Candidates from films with (11-20) faces with a target electron affinity

The aim is to find, among 12 films with (11-20) faces, one with an electron affinity of 4.0 eV, within 0.1 eV. Candidates are calculated one by one with LDA in Quantum ESPRESSO.

Previously calculated band gap for each candidate:

| candidate | crystal structure | film | band gap (eV) |
|---|---|---|---|
| La2AlGaO6(11-20) | R-3 | 8.1 Å | 3.24 |
| GaInAsP(11-20) | R3m | 6.1 Å | 0.28 |
| AlGaO3(11-20) | R3c | 4.9 Å | 2.13 |
| AlGa2P3(11-20) | P3m1 | 3.8 Å | 1.84 |
| Al3GaAsP3(11-20) | R3m | 9.7 Å | 0.81 |
| SnC(11-20) | wurtzite | 7.1 Å, H-capped | 2.63 |
| ScAlN2(11-20) | R3m | 6.5 Å | 2.04 |
| NaCNO(11-20) | R3m | 5.2 Å | 4.40 |
| Al2CO(11-20) | P-6m2 | 3.4 Å | 2.18 |
| Zn2CdSe3(11-20) | P3m1 | 4.0 Å | 2.11 |
| BaCuP(11-20) | P6_3/mmc | 8.2 Å | 0.28 |
| Al2Ga3As2P3(11-20) | R3m | 3.9 Å | 1.75 |

Among films with (11-20) faces, a larger band gap mostly goes with a smaller electron affinity, according to earlier results. The search uses this.

The search starts with Al3GaAsP3(11-20), which gives 4.8 eV.

The value is above the target, so Al2Ga3As2P3(11-20) comes next. Its band gap, 1.75 eV, is larger, and its result is 4.0 eV.

This crystal meets the criterion, so no further candidates are checked.